### Search for the share of Cl replaced by Br that gives AuCl (I4_1/amd) a target band gap

The question is at which share of Cl replaced by Br the band gap of AuCl (I4_1/amd) reaches 2.382 eV, within 0.010 eV. Calculations with HSE06 in VASP answer it. The calculations used structures relaxed earlier with PBE+D3(BJ). Only the settings 0, 25, 50, 75 and 100 % are available for runs.

A first run at 50 % gives 2.422 eV. The value is too high. A single run cannot show the direction. So a second run is made at 0 %, giving 2.326 eV. A linear estimate from the last two runs gives about 29 %. The closest setting available is 25 %. The run there gives 2.377 eV. The tolerance is met. The search concludes with three runs in total.